## Search over biaxial strain in the (001) plane for a chosen Fermi velocity of CoSi2 (fluorite)

At what biaxial strain in the (001) plane does the Fermi velocity of CoSi2 (fluorite) come to 7.158 ×10⁵ m/s within 0.030 ×10⁵ m/s? I determined this with LDA calculations in VASP. The available runs cover -4.5, -3, -1.5 and 0 % and nothing in between.

Starting at 0 %, I obtain 7.755 ×10⁵ m/s. My first run used a setting at one end of the available range, and the value came out too high. That left only the settings on one side. I ran -1.5 % next, and it gave 7.705 ×10⁵ m/s. That moved toward the target without reaching it. Next is -3 %, further on, which gives 7.487 ×10⁵ m/s. A linear estimate gives about -5.3 %. The nearest available setting is -4.5 %, and there the value is 7.145 ×10⁵ m/s. That is close enough, so no further runs were needed.